There are 13 crystals that contain gallium to choose from. We want one with a band gap of 4.64 eV, give or take 0.10 eV. Each candidate is calculated in turn with PBE in VASP 6.6.1. The atom positions and cell shapes come from an earlier relaxation with PBEsol.

One property is known from the start: the mean atomic mass. The table lists it for every candidate.

| candidate | mean atomic mass (u) |
|---|---|
| Al2Ga3InAs6 (P31m) | 68.96 |
| GaTlTeSe (Ama2) | 120.17 |
| Ga2Pb2Te5 (Cm) | 132.43 |
| GaIn3As4 (R3m) | 89.23 |
| Y2Sc2GaIn2N7 (Imm2) | 47.51 |
| GaPO4 (C222_1) | 27.45 |
| Ga6Sb3As2P (Pm) | 80.37 |
| Al3Ga3WO12 (R3) | 35.05 |
| AlGaNiRu (P4mm) | 64.12 |
| InGaZnO4 (R3m) | 44.85 |
| LiTaGaS4 (Imma) | 55.12 |
| ScGaN2 (R-3m) | 35.67 |
| Ga2O3 (C2/m) | 37.49 |

For crystals that contain gallium, earlier results point one way. When the mean atomic mass is higher, the band gap is mostly smaller. That helps decide which candidate to try.

First up is Ga2Pb2Te5, with a band gap of 0.00 eV. That is too low. So the next crystal should have a lower mean atomic mass. We pick GaPO4, with 27.45 u. It gives 4.61 eV. So the search has found its crystal. It took two runs.